The volume per atom of Ga2O3 (C2/m) as a function of biaxial strain in the (001) plane

The task is to find the biaxial strain in the (001) plane that brings the volume per atom of Ga2O3 (C2/m) to 11.381 Å³ within 0.030 Å³. To this end, calculations were performed with GFN1-xTB in tblite 0.8.0. Only the settings 0, +1.2, +2.4 and +3.6 % are open to calculation in the present work.

The initial run was made at 0 % and produced 11.182 Å³. Because stretching a crystal usually gives it more volume, a value that is too low indicates which side of the range to pursue. The run at +2.4 % was chosen on that basis and yields 11.580 Å³. On a straight-line estimate through the last two results, the target lies at about +1.2 %. The next run was therefore made at +1.2 %, the nearest possible setting, and gave 11.378 Å³. The result is within the tolerance, so no further runs are required.